Finding a crystal with a chosen formation energy among crystals that contain germanium

The task is to find, among 10 crystals that contain germanium, one with a formation energy of 1.1164 eV/atom (within 0.1000 eV/atom). Candidates are calculated one by one using PBEsol in Quantum ESPRESSO 7.5.

The mean atomic mass of every candidate is already known and listed below.

<table>
<tr><th>candidate</th><th>mean atomic mass (u)</th></tr>
<tr><td>GePb3C2 (Imm2)</td><td>120</td></tr>
<tr><td>GeSn3O8 (I-42m)</td><td>46</td></tr>
<tr><td>SiGeO4 (I4_1md)</td><td>27</td></tr>
<tr><td>CaAl2GeO6 (Fm-3m)</td><td>26</td></tr>
<tr><td>Pt3RuSi3Ge (R3)</td><td>105</td></tr>
<tr><td>Si3Ge3Sn4 (R3m)</td><td>78</td></tr>
<tr><td>Hf3Si2Ge2SnO16 (P1)</td><td>46</td></tr>
<tr><td>Si13Ge (Cm)</td><td>31</td></tr>
<tr><td>ZnGe4S5 (I4/mmm)</td><td>52</td></tr>
<tr><td>TiNbSiGe (Pmmm)</td><td>60</td></tr>
</table>

Earlier results for crystals that contain germanium show that those with a higher mean atomic mass mostly have a higher formation energy. We use this to choose the next candidate.

1. First up is Hf3Si2Ge2SnO16, with a formation energy of -2.5161 eV/atom.
2. Since the result is too low, we turn to Pt3RuSi3Ge, which has a higher mean atomic mass (105 u). It gives -0.4732 eV/atom.
3. That is below the target. A crystal with a higher mean atomic mass should help, so GePb3C2 (120 u) is next, giving 1.1519 eV/atom.

This is the one. No further candidates are needed.